Finding the share of N replaced by C that gives Ta2N (P-31m) a target volume per atom

Using PBE in the unnamed plane-wave code, I searched for the share of N replaced by C that gives Ta2N (P-31m) a volume per atom of 13.587 Å³, within 0.020 Å³. I can give results for 0, 33.3, 66.7 and 100 % only, since these are the settings at which runs are possible.

The run at 0 % comes first and gives 13.469 Å³. The first run uses the setting at one end of the range and gives a value that is too low. Only settings on one side remain, so 33.3 % comes next. It gives 13.592 Å³. This is within the tolerance, so I stopped after two runs. By interpolation between the runs, the value would be exactly 13.587 Å³ at about 31.9 %.